There are 11 crystals of space group Pm to choose from. We look for one with a band gap of 2.803 eV, within 0.100 eV. The band gap is calculated with PBEsol in ABINIT 10.8.3, one candidate at a time. We start from known values. The table shows the formation energy of each candidate, taken from earlier calculations.

```
candidate,formation energy (eV/atom)
BaCaSn2O6,-2.205
K2PNO6,-1.563
Si4GeSnN8,-0.735
Al2Ga2Sb3As,-0.145
HfTiW2Si4,-0.460
HfSi4GeN8,-1.045
Cs4Hg2Te3S,-0.774
GaIn3As2N2,0.001
Pt4RuMoSi6,-0.686
Al2Ga2As3P,-0.389
Si5GeN8,-1.081
```

The choice is guided by earlier results for crystals of space group Pm. In those, the formation energy and the band gap mostly move in opposite directions. A higher formation energy therefore points to a smaller band gap.

The first calculation is for Al2Ga2As3P. It gives 0.958 eV. We are below the target. Next is Si5GeN8, with a lower formation energy of -1.081 eV/atom. Its result is 4.009 eV. Draw a straight line through the last two points. It meets the target at a formation energy of about -0.807 eV/atom. We take Cs4Hg2Te3S, with -0.774 eV/atom, which gives 1.715 eV. A straight line through the last two results puts the target at a formation energy of about -0.920 eV/atom. Of the remaining candidates, HfSi4GeN8 comes nearest, with -1.045 eV/atom. It gives 2.848 eV. This is the crystal we were looking for. The search stops here.